The aim of this part of the work was to locate the pressure for which the density of RuMoN2 (R-3m) equals 9.77 g/cm³ within a tolerance of 0.01 g/cm³. The calculations were carried out with PBEsol in VASP 6.6.1. Since runs are possible only at 0, 2, 4, 6 and 8 GPa, the answer is restricted to these values.

An initial calculation at 0 GPa yields 9.69 g/cm³. It is known that pressure raises the density. As the current result was too low, this pointed to 4 GPa as the next setting, and the run there gave 9.80 g/cm³.

A straight line through the last two results reaches the target at about 2.9 GPa. The nearest available setting is 2 GPa, which gives 9.75 g/cm³. Between the neighbouring settings 2 GPa and 4 GPa the result passes the target of 9.77 g/cm³, yet neither setting gives a value within the tolerance, so the search concluded without a match. The nearer result belongs to 2 GPa (9.75 g/cm³), and interpolating linearly suggests the target would be met at about 2.8 GPa.

The runs described above are summarized in the following table in the sequence in which they were made.

| pressure (GPa) | density (g/cm³) |
|---|---|
| 0 | 9.69 |
| 4 | 9.80 |
| 2 | 9.75 |